We need the biaxial strain in the (001) plane that brings the density of states near the Fermi level of ZrV2 (cubic Laves) to 1.822 states/eV per atom, within 0.009 states/eV per atom. Runs are made with LDA+SOC in GPAW 26.7.0. Before these calculations, the structures were relaxed with r2SCAN. Runs are possible at -3.6, -2.4, -1.2 and 0 % only.

First run, at 0 %: 2.006 states/eV per atom. The first run used a setting at the end of the range. Its result was too high. Only settings on one side remain. The next run uses −1.2 %. It gives 1.997 states/eV per atom. The change helped but fell short. A run further out, at −3.6 %, gives 1.827 states/eV per atom. The result is close enough to 1.822 states/eV per atom. The search ends here, after three runs.

Run log, in chronological order:

| strain (%) | DOS within 0.2 eV of the Fermi level (states/eV per atom) |
|---|---|
| 0 | 2.006 |
| −1.2 | 1.997 |
| −3.6 | 1.827 |